This part looks for the biaxial strain in the (0001) plane that gives GaP (R-3m) an in-plane stress of 1.11 GPa, within 0.30 GPa. All runs use MACE-MPA-0 in MACE. The workflow supports runs at -1.5, -0.75, +0.75 and +1.5 % and at no other settings.

The starting point is +1.5 %, with a result of 2.45 GPa. With the value too high at this point, the physics helps: more stretching needs more tensile stress. Following that, the next setting is −0.75 %, which gave −1.49 GPa. A linear estimate based on the last two runs gives about +0.73 %. The closest available choice is +0.75 %, which yields 1.32 GPa. That falls within the tolerance, which finishes the search after three runs.

All of the runs mentioned above are gathered in the following table, in the order they were made.

```
strain (%)  in-plane stress (GPa)
1.5                          2.45
−0.75                       −1.49
0.75                         1.32
```